Calculations with CP2K at the PBE+D4 level are applied to 11 crystals of three elements, one at a time, to find a crystal whose density is 2.9 g/cm³ within 0.3 g/cm³.

For all candidates the mean atomic mass is available in advance, as the following table shows.

| candidate | mean atomic mass (u) |
|---|---|
| Ga3InAs4 (Pmm2) | 78.0 |
| BiSbS3 (R3m) | 85.4 |
| GaAlSb2 (P-4m2) | 85.1 |
| Al3GaP4 (P-43m) | 34.3 |
| LiMg2Ag3 (P-3m1) | 63.2 |
| Ba2SrCl6 (P-62m) | 63.9 |
| AlB3N4 (Imm2) | 14.4 |
| Zn2CdO3 (I-4m2) | 48.5 |
| Bi2TeO2 (I4/mmm) | 115.5 |
| In3Au5O4 (C2/m) | 116.1 |
| GaIn3Bi4 (Pmm2) | 156.3 |

Earlier results for crystals of three elements show that those with a higher mean atomic mass mostly have a higher density, and this trend guided the choice of candidates.

Ga3InAs4 is taken as the first candidate and yields 5.3 g/cm³. Too high a result leads next to Al3GaP4, whose mean atomic mass of 34.3 u is lower, and the calculation gives 2.8 g/cm³. As this result meets the target within the tolerance, this crystal is the one being looked for, and the search was complete after two runs.